Among 13 crystals of space group R-3m, we seek a minimum direct gap of 6.3 eV, allowing a deviation of 0.2 eV. Calculations with G0W0@PBE in VASP proceed one candidate at a time. A relaxation with PBEsol precedes these calculations and fixes the crystal structures. The table below gives the known mean atomic mass of each candidate.

| candidate | mean atomic mass (u) |
|---|---|
| GaCuO2 | 41 |
| ScGaN2 | 36 |
| YAlN2 | 36 |
| InCuO2 | 53 |
| Sr2BIN2 | 57 |
| CaMgO2 | 24 |
| BiOF | 81 |
| NaBiS2 | 74 |
| LiHF2 | 11 |
| AlCuO2 | 31 |
| KAuF6 | 44 |
| Na4HgP2 | 51 |
| NaClF2 | 24 |

The choice of the next candidate follows a trend seen in earlier results for crystals of space group R-3m: a higher mean atomic mass mostly comes with a smaller minimum direct gap. The first candidate is LiHF2, and its minimum direct gap comes out as 12.7 eV. The value lies above the target. We therefore choose InCuO2, with a higher mean atomic mass of 53 u, and obtain 1.9 eV. The value lies below the target. We therefore choose CaMgO2, with a lower mean atomic mass of 24 u, and obtain 6.4 eV. With this crystal the search reaches its goal. It takes three runs in all.